# Tuning the shortest interatomic distance of La2CuO4 (Cmce) through the pressure

The question here is at which pressure the shortest interatomic distance of La2CuO4 (Cmce) reaches 1.896 Å, within 0.001 Å, and we answer it with PBEsol calculations in the unnamed plane-wave code. Keep in mind, though, that runs are possible at -2, -1, 0, 0.3, 0.7, 1.5, 3, 5, 7.5 and 10 GPa and nowhere in between.

First we try -2 GPa. That gives 1.910 Å. The value so far is too high, and since pressure usually brings the atoms closer together, the next setting to try is -1 GPa, which gives 1.904 Å. A straight line through the last two runs reaches the target at about 0.33 GPa. The nearest setting we can use is 0.3 GPa, and it gives 1.896 Å. This lands close enough to 1.896 Å, so we are done after three runs.